Which of the crystals of space group P3m1 meets a band gap target

Of 15 crystals of space group P3m1, which reaches a band gap of 0.34 eV (tolerance 0.07 eV)? Each candidate is calculated in turn with PBE+D2 in Quantum ESPRESSO. Structures: relaxed with PBEsol before these calculations.

Candidates with their known mean atomic mass:

```json
[
  {"candidate": "Zn4SeS3", "mean atomic mass (u)": 54.6},
  {"candidate": "InAlN2", "mean atomic mass (u)": 42.5},
  {"candidate": "Y2AlInN4", "mean atomic mass (u)": 47.0},
  {"candidate": "Si5Sn7", "mean atomic mass (u)": 80.9},
  {"candidate": "In3SbP2", "mean atomic mass (u)": 88.0},
  {"candidate": "In3SbN2", "mean atomic mass (u)": 82.4},
  {"candidate": "FeCoNi", "mean atomic mass (u)": 57.8},
  {"candidate": "Cd4SeS3", "mean atomic mass (u)": 78.1},
  {"candidate": "Si7Sn5", "mean atomic mass (u)": 65.8},
  {"candidate": "MgZnO2", "mean atomic mass (u)": 30.4},
  {"candidate": "YAlN2", "mean atomic mass (u)": 36.0},
  {"candidate": "In3SbAs2", "mean atomic mass (u)": 102.7},
  {"candidate": "Si7Ge5", "mean atomic mass (u)": 46.6},
  {"candidate": "Al2SbAs", "mean atomic mass (u)": 62.7},
  {"candidate": "Al2GaInSb4", "mean atomic mass (u)": 90.7}
]
```

Among crystals of space group P3m1, those with a higher mean atomic mass have mostly had a smaller band gap in earlier results. The choice follows this trend.

Starting with InAlN2, the band gap comes out as 1.02 eV. Since the value is above the target, Al2SbAs follows, with its higher mean atomic mass of 62.7 u. It gives 0.32 eV. This crystal is the one sought. Search complete.